### Selection among selenium-doped crystals that contain sulfur by change in volume per atom

The search covers 13 selenium-doped crystals that contain sulfur. Target: a change in volume per atom of 0.69 %, tolerance 0.01 %. Each candidate is calculated separately with Stillinger-Weber in LAMMPS. Distance to the site's neighbours for each candidate, from earlier calculations:

| candidate | crystal structure | defect | mean distance to neighbours (Å) |
|---|---|---|---|
| ZnHgS2 | P3m1 | Se-doped, cell of 36 atoms | 2.528 |
| Cd5Te4S | R3m | Se-doped, cell of 30 atoms | 2.640 |
| ZnCd5S6 | P3m1 | Se-doped, cell of 36 atoms | 2.533 |
| CdZnS2 | P3m1 | Se-doped, cell of 36 atoms | 2.505 |
| Cd2HgS3 | P3m1 | Se-doped, cell of 36 atoms | 2.599 |
| Zn2TeS | R3m | Se-doped, cell of 28 atoms | 2.509 |
| ZnCdHgS3 | Cm | Se-doped, cell of 36 atoms | 2.570 |
| CdHgS2 | R3m | Se-doped, cell of 28 atoms | 2.598 |
| ZnS | zinc blende | Se-doped, cell of 32 atoms | 2.434 |
| Zn2HgS3 | P3m1 | Se-doped, cell of 36 atoms | 2.519 |
| Zn2CdHgS4 | R3m | Se-doped, cell of 32 atoms | 2.521 |
| ZnCd2Hg3Te3S3 | Cm | Se-doped, cell of 36 atoms | 2.468 |
| ZnCd3S4 | P-43m | Se-doped, cell of 32 atoms | 2.551 |

Within selenium-doped crystals that contain sulfur, earlier results link a larger distance to the site's neighbours to a smaller change in volume per atom in most cases. The selection relies on this.

Candidate 1: Se-doped Zn2HgS3. Result: 0.74 %.

The result is above the target, so the next candidate has a larger distance to the site's neighbours: Se-doped ZnHgS2, at 2.528 Å. It gives 0.69 %.

This crystal meets the target of 0.69 % within tolerance. The search ends after two runs.